### Finding the biaxial strain in the (010) plane at which FeCo7 (Fmmm) attains a chosen density

This section concerns the biaxial strain in the (010) plane needed for the density of FeCo7 (Fmmm) to reach 9.00 g/cm³, within a tolerance of 0.01 g/cm³. I ran MACE-MPA-0 calculations in MACE at successive settings. Calculations can be carried out only at the following settings: -3, -2, -1 and 0 %.

The initial calculation at 0 % resulted in 8.77 g/cm³. It is known that stretching a crystal usually lowers its density. As my value so far was too low, I moved to -2 %, where the calculation gave 8.91 g/cm³. From a linear estimate through the last two points, the target should lie at roughly -3.3 %. I chose -3 % as the nearest available setting, which gave 9.00 g/cm³. This is close enough to 9.00 g/cm³ to fall within the tolerance, so no further runs were needed.